Search among films with (10-11) faces for a wanted surface energy

The search covers 9 films with (10-11) faces. Sought: a surface energy of 2.633 J/m² within 0.090 J/m², calculated with PBEsol in VASP, one candidate per run. Earlier calculations give the following mean nearest-neighbour distance for the candidates.

| candidate | crystal structure | film | mean nearest-neighbour distance (Å) |
|---|---|---|---|
| Sn4As3(10-11) | R-3m | 3.5 Å | 2.672 |
| AlCoO3(10-11) | R-3 | 7.9 Å | 1.809 |
| MgAl2(10-11) | P-3m1 | 5.1 Å | 2.742 |
| AlB2(10-11) | P6/mmm | 12.2 Å | 1.905 |
| Na3Sb(10-11) | P6_3/mmc | 8.3 Å | 3.126 |
| Ca2P(10-11) | R-3m | 7.1 Å | 2.745 |
| Bi(10-11) | R-3m | 18.6 Å | 3.089 |
| CaZn2Sb2(10-11) | P-3m1 | 13.6 Å | 2.730 |
| TaN(10-11) | P-62m | 9.7 Å | 2.043 |

For films with (10-11) faces, mean nearest-neighbour distance and surface energy have mostly moved in opposite directions in earlier results: a larger mean nearest-neighbour distance, a lower surface energy. Candidates are picked accordingly.

First run on CaZn2Sb2(10-11): 0.370 J/m².

A smaller mean nearest-neighbour distance should raise the result. Candidate AlB2(10-11) (1.905 Å) gives 1.750 J/m².

Being below the target, this result points to a crystal with a smaller mean nearest-neighbour distance. AlCoO3(10-11), whose mean nearest-neighbour distance is 1.809 Å, gives 2.651 J/m².

AlCoO3(10-11) meets the target with 2.651 J/m², after three runs.